Which of the crystals that contain indium reaches a given effective hole mass

The question here is which of 10 crystals that contain indium reaches an effective hole mass of 1.602 mₑ, within 0.080 mₑ. Candidates are calculated one after the other with r2SCAN, using the unnamed code.

The table below lists the band gap of each candidate, taken from earlier calculations.

```
candidate      structure  band gap (eV)
Y2ScInN4            R-3m           1.21
In2TeS2           I4_1md           1.99
In3AsP2               Cc           0.70
LiIn2CuS4            I-4           1.15
Al2InB2N5            R3m           1.36
ScIn5N6             P31m           0.99
GaIn5P6             P31m           1.18
In6SbAsP4             Cm           0.45
Al2Ga2InSb4As         C2           0.64
InBiC3N6             R3c           3.00
```

The choice of candidates is guided by earlier results for crystals that contain indium. In these, a larger band gap has mostly come with a larger effective hole mass. The search begins with In6SbAsP4, which gives 0.102 mₑ. Too low, so the next choice is Al2InB2N5, whose band gap is larger (1.36 eV). The result is 0.728 mₑ. To bring the result up, the search picks a crystal with a larger band gap: In2TeS2 (1.99 eV). It gives 2.206 mₑ. The search ends here without a match. Judging by the results so far and by the rule that guided the search, the wanted crystal should have a band gap between 1.36 eV and 1.99 eV, but none of the untried candidates lies in that range. The closest result was that of In2TeS2, at 2.206 mₑ.